The target is a band gap of 3.907 eV for YAlO3 (R32), with a tolerance of 0.010 eV. The setting varied is the strain along [0001] under uniaxial stress. Each run uses PBEsol in VASP 6.6.1. Calculations are available only at -3, -2, -1 and 0 %.

The search starts at 0 %. The result is 4.130 eV.

The first run used an extreme setting. Its value was too high. Only settings on one side remain. The next run uses -2 %. It gives 3.985 eV.

By a straight line through the last two results, the target lies at about -3.1 %. Of the available settings, -3 % is nearest. It yields 3.904 eV.

The target of 3.907 eV is reached within the tolerance. The search ends after three runs.

For reference, the following table gives every run in the order in which it was made.

| strain (%) | band gap (eV) |
|---|---|
| 0 | 4.130 |
| -2 | 3.985 |
| -3 | 3.904 |